At which strain along [001] under uniaxial stress does the mean nearest-neighbour distance of MnFe2Ni8Pd (P4mm) come to 2.511 Å, within 0.001 Å? We run PET-OMat-S calculations in UPET 0.3.1 to find out. We restrict the search to -0.75, 0, +0.75 and +1.5 %, since the setup allows runs at these settings only.

We begin with a run at +0.75 %, which gives 2.509 Å. The current value is too low, and stretching a crystal usually moves its atoms apart. The next run therefore uses +1.5 % and returns 2.511 Å. The value is close enough to 2.511 Å, so no further runs follow.